### Biaxial strain in the (11-20) plane required for a given density of NbN (NiAs type)

The question is which biaxial strain in the (11-20) plane brings the density of NbN (NiAs type) to 8.388 g/cm³, within 0.009 g/cm³. It is answered by r2SCAN calculations carried out with the unnamed plane-wave code. Runs are available at -0.5, 0, +0.5 and +1 % and at no intermediate or further settings.

At 0 %, the first calculation gives 8.331 g/cm³. The result so far is too low. Since stretching a crystal usually lowers its density, the next run used −0.5 %, which gave 8.389 g/cm³. This is within the tolerance, so the search ends after two runs. An interpolation between the runs gives about −0.491 % for exactly 8.388 g/cm³.